### CdS (wurtzite): finding the biaxial strain in the plane normal to [001] that gives a chosen shortest interatomic distance

For CdS (wurtzite) I wanted the biaxial strain in the plane normal to [001] at which the shortest interatomic distance reaches 2.521 Å, within 0.001 Å. I searched for it with PBEsol calculations in the unnamed plane-wave code. The settings are limited to -3, -2.4, -1.8, -1.2 and 0 %, so any run has to use one of them.

The search began at -1.2 %, with a result of 2.510 Å.

The value so far is too low. Since stretching a crystal usually moves its atoms apart, I moved to 0 %, which gave 2.521 Å.

So 0 % is the setting I was looking for: it gives 2.521 Å. The search ended after two runs.